To find which of 14 crystals of space group R-3m reaches a formation energy of −2.006 eV/atom (within 0.080 eV/atom), candidates were run one by one with PBE in VASP. From earlier calculations, the mean nearest-neighbour distance of each candidate is:

```
candidate,mean nearest-neighbour distance (Å)
Al4AgPtRu2,2.613
MgPb,3.192
ZrMoGe2,2.619
Mg2AsBr,2.762
LiNbN2,2.147
Fe3Pd2,2.580
Al2Cu3Pt3,2.529
Zn2BiBr,2.913
CaTi4S8,2.462
La2InAgAu4,3.020
CoPtSi4,2.341
Co3Cu,2.473
Li2NbCr3O8,1.998
CuSbS2,2.630
```

Within crystals of space group R-3m, the mean nearest-neighbour distance and the formation energy have tended to rise together: those with a larger mean nearest-neighbour distance mostly have a higher formation energy. This informs the choice.

Starting with CuSbS2 gives a formation energy of −0.090 eV/atom.

That is too high, so a crystal with a smaller mean nearest-neighbour distance is next: Li2NbCr3O8, with a mean nearest-neighbour distance of 1.998 Å. It gives −2.220 eV/atom.

A straight line through the last two results puts the target at a mean nearest-neighbour distance of about 2.061 Å. Of the remaining candidates, LiNbN2 comes nearest (2.147 Å), and it gives −0.958 eV/atom.

Search status: closed without a match. Based on the results so far and the rule guiding the search, the wanted crystal should have a mean nearest-neighbour distance between 1.998 Å and 2.147 Å. None of the untried candidates falls in that range. The closest result was that of Li2NbCr3O8, at −2.220 eV/atom.